### Search among crystals of space group Fm-3m that contain oxygen for a target mean nearest-neighbour distance

Among 9 crystals of space group Fm-3m that contain oxygen, one with a mean nearest-neighbour distance of 2.18 Å within 0.01 Å is searched for. Each candidate is calculated in turn with SevenNet-l3i5 using SevenNet.

Each candidate is listed below together with its known mean atomic mass.

| candidate | mean atomic mass (u) |
|---|---|
| BaBiO3 | 79 |
| Ba2HfPbO6 | 76 |
| Ti2GeSnO6 | 38 |
| Na6Se2ClO8F | 27 |
| TiTaGe2O6 | 47 |
| HfRuPb2O6 | 79 |
| TaFeSn2O6 | 57 |
| TaFePb2O6 | 75 |
| TaFeGe2O6 | 48 |

For crystals of space group Fm-3m that contain oxygen, earlier calculations indicate that the mean nearest-neighbour distance is mostly larger where the mean atomic mass is higher. Candidates are selected with this in mind. The first candidate is TiTaGe2O6, with a mean nearest-neighbour distance of 2.13 Å. This is too low, so a crystal with a higher mean atomic mass is taken next: TaFeGe2O6, with 48 u. It gives 2.13 Å. Too low. A higher mean atomic mass is chosen next, that of TaFeSn2O6 (57 u), which yields 2.16 Å. Since the value is too low, TaFePb2O6 is calculated next for its higher mean atomic mass of 75 u. The result is 2.18 Å. This matches 2.18 Å within the tolerance, so the search is concluded with this crystal.